### Pressure and the basal-plane lattice thermal conductivity at 300 K of La2O3 (P-3m1)

Calculations with PBEsol in VASP 6.6.1 were used to find at which pressure the basal-plane lattice thermal conductivity at 300 K of La2O3 (P-3m1) came to 10.5 W/(m K), within 0.3 W/(m K). Only 0, 2.5, 5, 7.5 and 10 GPa were available as settings for the runs.

The first calculation was done at 0 GPa and gave 4.1 W/(m K). Starting from an extreme setting gave a value that was too low. With every remaining setting on one side, 2.5 GPa was tried next, and the result was 5.6 W/(m K). A linear estimate from the last two runs put the target at about 10.7 GPa, so the next run was at 10 GPa, the closest setting available. It gave 10.6 W/(m K). This met the target within the tolerance. In all, three runs were made.

Every run mentioned above appears in the table below, in the order it was made.

```
pressure (GPa)	basal-plane lattice thermal conductivity at 300 K (W/(m K))
0	4.1
2.5	5.6
10	10.6
```